The lattice parameter a of HgPI2N (Amm2) is to be brought to 3.93 Å (tolerance 0.01 Å) by varying the pressure. Each run uses rev-vdW-DF2 in VASP. Available settings for the runs: 0, 1, 2, 3 and 4 GPa. No other values can be run.

Initial setting 0 GPa. Result: 4.00 Å. So far the value is too high. The next run uses 2 GPa, chosen because pressure usually shortens the lattice parameters. It gives 3.87 Å. A linear estimate gives about 1.1 GPa. Run at 1 GPa, nearest possible: 3.93 Å. That meets the target 3.93 Å within tolerance. Search stopped after three runs.